Using VASP 6.6.1 with PBEsol, we search for the pressure that brings the Fermi velocity of NiS (NiAs type) to 3.73 ×10⁵ m/s within 0.01 ×10⁵ m/s. No setting other than 0, 5, 10 and 15 GPa can be sampled.

We start at 0 GPa and obtain 3.68 ×10⁵ m/s. The opening run at the edge of the range produced a value that is too low. With one side excluded, the search continues at 10 GPa, which yields 3.78 ×10⁵ m/s.

From a straight line through the last two runs, the target lies near 5.0 GPa. Running at the nearest setting, 5 GPa, yields 3.73 ×10⁵ m/s. No further adjustment is required, as this result meets the tolerance.